**Dependence of the in-plane stress of Al2NiRu (P4/mmm) on biaxial strain in the (110) plane**

This section finds the biaxial strain in the (110) plane giving Al2NiRu (P4/mmm) an in-plane stress of −4.5 GPa, within 0.8 GPa, using PBEsol calculations in VASP 6.6.1. Calculations are available only at -2, -1, +1 and +2 %.

The first run, at +2 %, gives 7.3 GPa.

Value so far: too high. Physically, more stretching needs more tensile stress. The search therefore moves to −1 %, with the result −4.3 GPa. That lies within the tolerance, so no further runs are made.